### A search among crystals of space group P-43m for a given density

The search looks among 9 crystals of space group P-43m for one with a density of 6.043 g/cm³ ± 0.200 g/cm³. Candidates are calculated one by one with r2SCAN+rVV10 in the unnamed plane-wave code. The mean atomic mass of each candidate is known in advance:

| candidate | mean atomic mass (u) |
|---|---|
| Be4Te3O | 54.4 |
| ScAl3N4 | 22.7 |
| B4As3N | 35.3 |
| Lu3ScAu4Sn4 | 152.7 |
| Y4Ni3PtSb4 | 101.2 |
| LuSc3Au4Sn4 | 131.0 |
| Cu4SeO | 58.2 |
| ZnCd3O4 | 58.3 |
| Si4Ge3C | 42.8 |

Earlier results for crystals of space group P-43m show that those with a higher mean atomic mass mostly have a higher density. This guides the choice of candidates.

The first candidate is ZnCd3O4, with a density of 6.518 g/cm³. Above target, so the search moves to Be4Te3O, with a lower mean atomic mass (54.4 u), and obtains 5.142 g/cm³. The result falls short of the target. Moving to a higher mean atomic mass, we take Cu4SeO (58.2 u), which gives 5.671 g/cm³. With three runs completed, the results and the guiding rule narrow the mean atomic mass of the wanted crystal to the range from 58.2 u to 58.3 u. The candidate list contains no untried crystal in this range, so the search ends here. The nearest result was 5.671 g/cm³, for Cu4SeO.